# The maximum zone-centre phonon frequency without LO shift of NbN (rock salt) as a function of pressure, and where it hits the target

We look for the pressure that brings the maximum zone-centre phonon frequency without LO shift of NbN (rock salt) to 462.9 cm⁻¹, within 1.0 cm⁻¹, calculating each setting with PET-OMAD-S in UPET 0.3.1. Only the settings 0, 4, 8 and 12 GPa are available, so the search is limited to these values.

We start at 4 GPa and get 449.7 cm⁻¹. That is too low. One run does not show which way to go, so a second run follows at 8 GPa. It gives 455.2 cm⁻¹. A linear estimate based on the last two runs gives 13.6 GPa. Next is 12 GPa, the closest available setting, with a result of 463.4 cm⁻¹. This meets the target of 462.9 cm⁻¹ within the tolerance. The search is complete.